Calculations with MACE-MPA-0+D3(BJ) in MACE 0.3.16 are used to identify which of 11 crystals that contain molybdenum reaches a formation energy of −0.569 eV/atom, within 0.020 eV/atom, by taking the candidates one at a time. Each candidate's mean atomic mass, known beforehand, appears in the table that follows.

| candidate | structure | mean atomic mass (u) |
|---|---|---|
| W3MoSe4S4 | Pm | 91 |
| MoSeS | P-3m1 | 69 |
| W3MoTeSe3S4 | Pm | 95 |
| WMo3SeS7 | Cm | 65 |
| Mo4SeS7 | P3m1 | 57 |
| MoSeS | Cm | 69 |
| WMoTe2S2 | P-6m2 | 100 |
| Mo4Te2SeS5 | Cm | 73 |
| W3MoTe3SeS4 | Pm | 103 |
| WMo3Se8 | Imm2 | 92 |
| WMo3S8 | Imm2 | 61 |

Since earlier results for crystals that contain molybdenum show that a higher mean atomic mass mostly goes with a higher formation energy, the mean atomic mass of each candidate serves as a guide in choosing which one to try.

Taking WMo3SeS7 first, we obtain −0.942 eV/atom. That result is too low, so a crystal with a higher mean atomic mass comes next: W3MoTe3SeS4, whose mean atomic mass is 103 u. It gives −0.573 eV/atom. This is within the tolerance around the target of −0.569 eV/atom, so the crystal sought has been found.